# Tuning the density of states near the Fermi level of TiSi2 (Cmcm) by varying the share of Si replaced by Al

Search over share of Si replaced by Al for TiSi2 (Cmcm), target density of states near the Fermi level 0.50 states/eV per atom within 0.02 states/eV per atom, using PBEsol in the unnamed code. Settings other than 0, 37.5, 50, 75 and 100 % cannot be run.

First run at 37.5 %: 0.44 states/eV per atom.

The value is below target. One run does not show which way to go, so 50 % is tried next, giving 0.49 states/eV per atom.

This lies within tolerance. No further runs are needed.